**MgZn2O3 (R3): finding the pressure that gives the wanted density**

We want the pressure that brings the density of MgZn2O3 (R3) to 4.73 g/cm³, give or take 0.02 g/cm³. Calculations with SevenNet-0, run in SevenNet 0.13.0, are used to find it. For reference, the available settings are 0, 5, 10 and 15 GPa, and no others.

We begin at 0 GPa, which gives 4.55 g/cm³. Because pressure raises the density, and the current value is too low, 10 GPa is the setting to try next. It gives 4.87 g/cm³.

By a linear estimate the target sits at about 5.6 GPa, so the next run is at the nearest available setting, 5 GPa. Result: 4.72 g/cm³. That is within the tolerance of the target, so the search stops here after three runs.